This memo records a search for the pressure at which CaFe2S4 (I4_1/amd) has a maximum atomic spin moment of 1.07 μB, within 0.02 μB, using PBE in the unnamed code. Only the settings 0, 3, 6 and 9 GPa can be run.

Run 1 at 0 GPa: 1.26 μB. The first run used an end setting of the range and the result was too high. Only settings on one side remain. The next run uses 3 GPa, which gives 1.16 μB. By a linear estimate, the target lies at about 5.7 GPa. Running at the nearest available setting, 6 GPa, gives 1.06 μB. The target of 1.07 μB is met within tolerance, and the search stops here.